Search among crystals of space group P-3m1 that contain selenium by density

Using UPET and PET-MAD-S 1.6, the density of 15 crystals of space group P-3m1 that contain selenium is calculated one candidate at a time until a value of 8.74 g/cm³ within 0.10 g/cm³ is found.

The table below lists the known mean atomic mass of each candidate.

\begin{tabular}{lr}
\hline
candidate & mean atomic mass (u) \\
\hline
Sc2GaInSe6 & 75 \\
HgSn2Te2Se & 129 \\
Ge3SeS2 & 60 \\
Ag3Bi2AsSe6 & 108 \\
Cd3Se2S & 88 \\
Pb3Se2S & 135 \\
ZnPb2Se3 & 119 \\
Y2GaInSe6 & 84 \\
Pb3Te2Se & 159 \\
Cd3Te2Se & 112 \\
Mg6Te5Se & 72 \\
Sn2PbSe3 & 114 \\
La2Se3 & 103 \\
Lu2GaInSe6 & 101 \\
Bi2Se & 166 \\
\hline
\end{tabular}

Among crystals of space group P-3m1 that contain selenium, a higher mean atomic mass has mostly gone with a higher density in earlier results. The choice of candidate is guided by this.

The density of Sc2GaInSe6, taken first, comes out as 4.77 g/cm³. As the last value lies below the target, Bi2Se, with a higher mean atomic mass of 166 u, follows. It yields 8.67 g/cm³. The crystal sought is thereby found, and no further candidates are examined.